## Finding the biaxial strain in the (0001) plane at which GaAgO2 (R-3m) has the desired volume per atom

Calculations with SevenNet-l3i5, run in SevenNet 0.13.0, are used to find the biaxial strain in the (0001) plane that gives GaAgO2 (R-3m) a volume per atom of 13.00 Å³ within 0.02 Å³. The available settings are limited to 0, +0.75, +1.5 and +2.25 %, and no runs can be made at other values.

At 0 %, the first calculation yields 12.55 Å³. As stretching a crystal usually gives it more volume, and the present result is too low, the setting +1.5 % lies on the appropriate side. Its run gives 12.85 Å³.

A linear estimate through the two latest runs gives about +2.25 %. The run at the nearest setting, +2.25 %, yields 13.00 Å³. The result lies within the tolerance of the target value, so the search is complete after three runs.